**Determination of the biaxial strain in the (10-10) plane required for a target band gap in CdTe (wurtzite)**

Calculations at the PBEsol level with GPAW were used to find the biaxial strain in the (10-10) plane for which the band gap of CdTe (wurtzite) equals 0.562 eV to within 0.008 eV. The available settings are restricted to -1.6, -0.8, 0, +0.8 and +1.6 %.

A value of 0.715 eV resulted from the initial run at 0 %.

The first result is above the target, so a second point at +0.8 % was calculated to find the direction of change. A value of 0.641 eV was obtained.

A linear estimate from the previous two runs suggests +1.65 %. Accordingly, +1.6 % was chosen as the nearest available setting, yielding 0.567 eV.

This is within the tolerance, and the search was therefore ended.